## Candidate search for a given surface energy among films that contain cadmium

Which of 13 films that contain cadmium has a surface energy of 0.922 J/m², within 0.020 J/m²? The surface energy is calculated with Stillinger-Weber in LAMMPS for one candidate at a time.

For each candidate, the mean nearest-neighbour distance is already available from earlier calculations. Values are listed below.

```
candidate           crystal structure    film  mean nearest-neighbour distance (Å)
CdS(11-20)                   wurtzite  12.4 Å                               2.5255
Cd4SeS3(11-20)                   P3m1  10.6 Å                               2.5360
ZnCd2Hg3Te3S3(010)                 Cm   6.5 Å                               2.5316
Zn2CdS3(100)                   Cmc2_1  11.9 Å                               2.3745
Cd3Hg2SeS4(11-20)                 R3m   8.5 Å                               2.5364
Zn4CdS5(100)                    I-4m2   7.8 Å                               2.3571
Zn4CdTe4S(100)                   Imm2   8.7 Å                               2.5479
ZnCd2Te2S(010)                     Cm   8.8 Å                               2.5212
Cd6TeS5(100)                       C2  12.6 Å                               2.5489
Cd4HgS5(100)                    I-4m2   8.4 Å                               2.5274
Zn2CdSe3(010)                    Imm2  18.7 Å                               2.4829
CdTe(110)                 zinc blende   7.0 Å                               2.8173
Zn3CdHg2Se6(010)                   Cm  19.0 Å                               2.4965
```

For films that contain cadmium, earlier results indicate that surface energies mostly fall as mean nearest-neighbour distances rise. Candidates are chosen accordingly.

Candidate 1, ZnCd2Hg3Te3S3(010): surface energy 0.595 J/m².

The value is too low. Zn4CdS5(100), with a smaller mean nearest-neighbour distance of 2.3571 Å, comes next and gives 1.121 J/m².

The last two results, joined by a straight line, place the target near a mean nearest-neighbour distance of 2.4231 Å. Zn2CdS3(100), with 2.3745 Å, is closest of those left. Result: 1.128 J/m².

For Zn2CdS3(100) the result moved the wrong way. This shows that mean nearest-neighbour distance alone does not determine the outcome. The search continues. A candidate with a larger mean nearest-neighbour distance should bring the value down. The next one is Zn3CdHg2Se6(010), whose mean nearest-neighbour distance is 2.4965 Å, and it gives 0.687 J/m².

A straight line through the last two results puts the target at a mean nearest-neighbour distance of about 2.4315 Å. Nearest among those left: Zn2CdSe3(010) (2.4829 Å), giving 0.906 J/m².

With a target of 0.922 J/m², this crystal meets the criterion, and no further crystals are needed.